Which pressure gives the wanted mean nearest-neighbour distance for Ti2SnPb3O9 (P4/mmm)

The mean nearest-neighbour distance of Ti2SnPb3O9 (P4/mmm) should come to 2.1336 Å, within 0.0020 Å. I searched for the pressure that does this, using r2SCAN in VASP 6.6.1. We can only run it at 0, 3, 6 and 12 GPa.

The starting point was 6 GPa, which gave 2.1133 Å. So far the value is too low. Since pressure usually brings the atoms closer together, the next setting should be 3 GPa. It gives 2.1231 Å. Drawing a straight line through the last two points gives about −0.2 GPa. The closest I could run was 0 GPa, which gave 2.1335 Å. This lies within the tolerance of the target. The search took three runs.